At which isotropic strain does KZnF3 (cubic perovskite) reach a band gap of 3.65 eV, within 0.01 eV? Runs with PBEsol in the unnamed code answer this. The grid of settings is fixed at 0, +0.6, +1.2, +1.8, +2.4 and +3 %, so every run has to use one of these.

Run 1: 0 %, result 3.71 eV.

Run one sat at the edge of the available settings and came out too high. With one side left to search, +1.8 % is next. Result: 3.57 eV.

Straight-line estimate: +0.77 %. Next run at +0.6 %, the nearest available, returns 3.66 eV.

This is within tolerance of the target, so the search ends.